## Screening crystals that contain sulfur for a chosen density

Aim of this series: pick out, from 12 crystals that contain sulfur, a crystal with a density of 2.553 g/cm³ within 0.100 g/cm³, calculating one candidate at a time with SevenNet-l3i5 in SevenNet. The mean atomic mass of each candidate was already known:

```
candidate	mean atomic mass (u)
CuS (zinc blende)	47.80
AlTlSeS (R3m)	85.60
Cd2TeS (R3m)	96.12
GaAgSO (P3m1)	56.41
Na2SO4 (Fddd)	20.29
MnS2 (Pa-3)	39.69
KS (P-62m)	35.58
SrCdS2O8 (Amm2)	32.68
TaFeS4 (Cmmm)	60.84
Gd2SeS (R-3m)	106.38
MnCd2SeS2 (P3m1)	70.47
Zn3CdS2O2 (Amm2)	50.58
```

Among crystals that contain sulfur, a higher mean atomic mass had mostly gone with a higher density in earlier results. The search was steered by this.

1. The first crystal calculated was MnS2, with a result of 4.718 g/cm³.
2. Since the value was too high, the next candidate needed a lower mean atomic mass. SrCdS2O8, at 32.68 u, was run and gave 3.884 g/cm³.
3. A straight line through the last two results put the target at a mean atomic mass of about 21.49 u. Of those left, Na2SO4 came nearest (20.29 u) and gave 2.562 g/cm³.

Its result lay within the tolerance, so this was the crystal looked for. The search ended after three runs.